## Finding the biaxial strain in its plane that gives ZrHfSe4 (single layer) its wanted maximum zone-centre phonon frequency without LO shift

Calculations with PBE in VASP tell us at which biaxial strain in its plane the maximum zone-centre phonon frequency without LO shift of ZrHfSe4 (single layer) equals 227.91 cm⁻¹ within 0.80 cm⁻¹. The available runs use 0, +1, +2 and +3 %, and nothing lies in between.

Starting at 0 %, we find 238.83 cm⁻¹. The search starts at the end of the available range, but the value there is too high. As a result, every remaining candidate lies on one side, and +1 % comes next. It yields 233.48 cm⁻¹.

A straight line through the last two runs reaches the target at about +2.0 %. The nearest available setting is +2 %, and it gives 228.15 cm⁻¹. With this value inside the tolerance, no further run is needed.

The table below lists every run described above, in the order in which we make them.

| strain (%) | max. phonon at Γ, no LO shift (cm⁻¹) |
|---|---|
| 0 | 238.83 |
| 1 | 233.48 |
| 2 | 228.15 |